### Screening point defects in crystals that contain carbon by substitution energy

Which of 12 point defects in crystals that contain carbon has a substitution energy of 2.5 eV, within 0.2 eV? Substitution energy is calculated one candidate at a time with MACE-MPA-0 in MACE 0.3.16. The change in volume per atom of each candidate is known from earlier calculations.

| candidate | crystal structure | defect | change in volume (%) |
|---|---|---|---|
| Si5Ge2C | R3m | Ga-doped, cell of 32 atoms | −0.17 |
| Hf2Ti2CN3 | P4/mmm | B-doped, cell of 32 atoms | 0.62 |
| NbAlWC | P6_3mc | Cd-doped, cell of 32 atoms | 1.23 |
| Si4Ge3C | P-43m | B-doped, cell of 32 atoms | −3.95 |
| Zr3VC4 | Pm-3m | Sc-doped, cell of 32 atoms | 1.99 |
| Ta3Nb2VC3 | P3m1 | Hf-doped, cell of 36 atoms | 0.64 |
| Y2CBrN3 | Cmmm | O-doped, cell of 28 atoms | −1.05 |
| Hf2CN | C2/m | Cl-doped, cell of 32 atoms | 2.28 |
| HfSi4C5 | I-4 | B-doped, cell of 40 atoms | 0.54 |
| Ti2CN | I4_1/amd | P-doped, cell of 32 atoms | 3.13 |
| ZrHf3C2N2 | P4mm | P-doped, cell of 32 atoms | 2.20 |
| Zr5HfCN5 | P3m1 | S-doped, cell of 36 atoms | 2.37 |

In earlier results for point defects in crystals that contain carbon, the substitution energy is mostly higher when the change in volume per atom is larger. This is used to pick candidates. The first candidate, Ga-doped Si5Ge2C, gives 0.1 eV. The result is too low, so Cl-doped Hf2CN follows, its change in volume per atom larger at 2.28 %. Result 2.4 eV. This crystal lies within tolerance of the target, and the search is complete.